Runs with PBEsol in the unnamed code are used to determine the pressure at which LiC (Immm) has a band gap of 2.98 eV, within 0.04 eV. The settings open to calculation are limited to -2, -1, 0, 1.8, 4.2, 9, 18, 30, 45 and 60 GPa.

The search begins at 0 GPa, which gives 3.16 eV. The result exceeds the target, and a second point is needed to see which way to go. At 30 GPa the value is 2.03 eV. On a linear estimate from the two latest runs, the target lies near 4.8 GPa. The nearest setting is 4.2 GPa, giving 2.98 eV. That is close enough to the target of 2.98 eV, and the search stops after three runs.

For reference, the runs are summarised here in the sequence in which they were made.

```
pressure (GPa)  band gap (eV)
0                        3.16
30                       2.03
4.2                      2.98
```